### A minimum direct gap to order: choosing from crystals of space group Cmmm that contain oxygen

The task: find among 10 crystals of space group Cmmm that contain oxygen one whose minimum direct gap is 4.46 eV, within 0.10 eV. I worked through the candidates one at a time with DD-r2SCANH in VASP. Before these calculations, I had relaxed the crystal structures with r2SCAN.

Here is the mean atomic mass of each candidate, known in advance:

```json
[
  {"candidate": "TiSi3O8", "mean atomic mass (u)": 21.7},
  {"candidate": "Hf3GeO8", "mean atomic mass (u)": 61.3},
  {"candidate": "Hf3SnO8", "mean atomic mass (u)": 65.2},
  {"candidate": "Bi4TeSO4", "mean atomic mass (u)": 106.0},
  {"candidate": "HfGeO4", "mean atomic mass (u)": 52.5},
  {"candidate": "Si3SnO8", "mean atomic mass (u)": 27.6},
  {"candidate": "La4TeSO4", "mean atomic mass (u)": 77.9},
  {"candidate": "Hf3TiO8", "mean atomic mass (u)": 59.3},
  {"candidate": "ZrHf3O8", "mean atomic mass (u)": 62.9},
  {"candidate": "Si3GeO8", "mean atomic mass (u)": 23.7}
]
```

For crystals of space group Cmmm that contain oxygen, earlier results show a clear tendency: a higher mean atomic mass mostly comes with a smaller minimum direct gap. I let this guide the choice.

First up is Bi4TeSO4, with a minimum direct gap of 1.89 eV. Falling short of the target, I turned to a crystal with a lower mean atomic mass, Hf3SnO8 at 65.2 u. It gives 4.42 eV. Hf3SnO8 meets the target with 4.42 eV, after two runs.